# Determination of the share of Zn replaced by Mg at which Zn6TeSe3S2 (Pm) attains a given band gap

The band gap of Zn6TeSe3S2 (Pm) is to be brought to 1.68 eV, with a tolerance of 0.01 eV, by varying the share of Zn replaced by Mg. All values are obtained from LAK calculations in VASP. The calculations were performed on structures previously relaxed with r2SCAN. It is assumed that runs are possible at 0, 16.7, 50, 83.3 and 100 % and at no other settings.

At 83.3 %, the calculation yields 2.42 eV.
This is too high, and from a single run the direction of the next step cannot be known. A second run is therefore made at 100 %, giving 2.76 eV.
From a linear estimate based on the last two results, the target should be reached near 47 %. The run is therefore made at 50 %, the closest setting available, and 2.08 eV is obtained.
A straight line through the last two runs reaches the target at about 21 %. The nearest available setting is 16.7 %, which gives 1.70 eV.
As the previous step was correct in direction but short of the target, the next run is made at 0 %, giving 1.68 eV.
The required value, 1.68 eV, is reproduced within the tolerance, and the search is concluded.